### Screening crystals that contain barium for a target mean nearest-neighbour distance

The search covers 11 crystals that contain barium. Sought: a mean nearest-neighbour distance of 2.237 Å within 0.040 Å, calculated with PET-OMat-S in UPET 0.3.1, one candidate per run.

The table gives the known mean atomic mass of each candidate.

```json
[
  {"candidate": "Ba2WMoO8 (I-4)", "mean atomic mass (u)": 57},
  {"candidate": "BaSrSi4 (I-4m2)", "mean atomic mass (u)": 56},
  {"candidate": "Ba6Ni5O15 (R32)", "mean atomic mass (u)": 52},
  {"candidate": "Ba2TaBiO6 (Fm-3m)", "mean atomic mass (u)": 76},
  {"candidate": "BaSrP4O12 (P2/m)", "mean atomic mass (u)": 30},
  {"candidate": "BaGa2 (P6/mmm)", "mean atomic mass (u)": 92},
  {"candidate": "BaTiO3 (R3m)", "mean atomic mass (u)": 47},
  {"candidate": "BaSrBi (Imm2)", "mean atomic mass (u)": 145},
  {"candidate": "BaTiAl4Au4 (P4mm)", "mean atomic mass (u)": 108},
  {"candidate": "Ba3SrNb2O9 (P-3m1)", "mean atomic mass (u)": 55},
  {"candidate": "Ba2ZnTeO6 (Fm-3m)", "mean atomic mass (u)": 56}
]
```

Guide for the search: in crystals that contain barium, earlier results pair a higher mean atomic mass mostly with a larger mean nearest-neighbour distance. Run 1: BaSrSi4. Result 2.642 Å. A lower mean atomic mass should lower the result. Candidate BaSrP4O12 (30 u) gives 1.822 Å. Straight-line estimate: mean atomic mass 43 u. Next: BaTiO3, at 47 u. Result 2.059 Å. Since the value is below the target, Ba3SrNb2O9 follows, with its higher mean atomic mass of 55 u. It gives 2.199 Å. With 2.199 Å, Ba3SrNb2O9 meets the target. Runs made: four runs.